Finding the biaxial strain in the (001) plane at which Zr3HfO8 (I-42m) reaches the wanted minimum direct gap

At which biaxial strain in the (001) plane does the minimum direct gap of Zr3HfO8 (I-42m) come to 6.82 eV, within 0.01 eV? We answer this with PBE0 calculations in VASP 6.6.1. Relaxation of the structures was done earlier, with PBE. The available settings are limited to -3.6, -2.4, -1.2 and 0 %.

Starting at 0 % gives 6.65 eV. Since the first run, at an extreme setting, came out too low, settings on only one side are left. Next: −1.2 %, giving 6.74 eV. A straight line through the last two results meets the target at about −2.3 %, so we run at the nearest available setting, −2.4 %, and get 6.81 eV. The result meets the target of 6.82 eV within tolerance, and the search is complete.